Among 8 crystals of space group C2, we looked for a longitudinal speed of sound of 3.286 km/s to within 0.070 km/s, calculating one candidate at a time with SevenNet-0+D3(BJ) in SevenNet. Each candidate's mean nearest-neighbour distance had been calculated earlier. These values are given below.

<table>
<tr><th>candidate</th><th>mean nearest-neighbour distance (Å)</th></tr>
<tr><td>Ga2In3Sb5</td><td>2.7162</td></tr>
<tr><td>Ga3AsP2O12</td><td>1.6406</td></tr>
<tr><td>ZnHg2Se3</td><td>2.5182</td></tr>
<tr><td>K2GePbO4</td><td>2.0834</td></tr>
<tr><td>Al3Ga4As7</td><td>2.4508</td></tr>
<tr><td>Zn6Te5Se</td><td>2.5668</td></tr>
<tr><td>In4Cu3AgS8</td><td>2.3318</td></tr>
<tr><td>LuScSi2O7</td><td>1.7284</td></tr>
</table>

The choice followed earlier results for crystals of space group C2, in which a larger mean nearest-neighbour distance was mostly accompanied by a lower longitudinal speed of sound. The first candidate was LuScSi2O7, and its longitudinal speed of sound came out as 6.956 km/s. The value was above the target. We moved to a larger mean nearest-neighbour distance and took Ga2In3Sb5 (2.7162 Å), which gave 3.223 km/s. The result was within the tolerance, and the search ended with this crystal.